**Finding the biaxial strain in its plane that gives CaCl2 (single layer) a chosen minimum direct gap**

At which biaxial strain in its plane does the minimum direct gap of CaCl2 (single layer) reach 7.58 eV, within 0.01 eV? Calculations with HSE06 in Quantum ESPRESSO answer this. Before these calculations, the structures were relaxed with r2SCAN. Only the settings -1.2, 0, +1.2 and +2.4 % are available for runs.

A first run is made at +1.2 %. It gives 7.42 eV. The value is below the target, and a single run does not show which way to go. A second run at 0 % gives 7.53 eV. The last step went the right way but not far enough, so the next run is at -1.2 %, further on. It gives 7.59 eV. The target, 7.58 eV, is reached within the tolerance, so the search ends.

For reference, all of these runs are collected in the following table in the order they were carried out.

| strain (%) | minimum direct gap (eV) |
|---|---|
| 1.2 | 7.42 |
| 0 | 7.53 |
| -1.2 | 7.59 |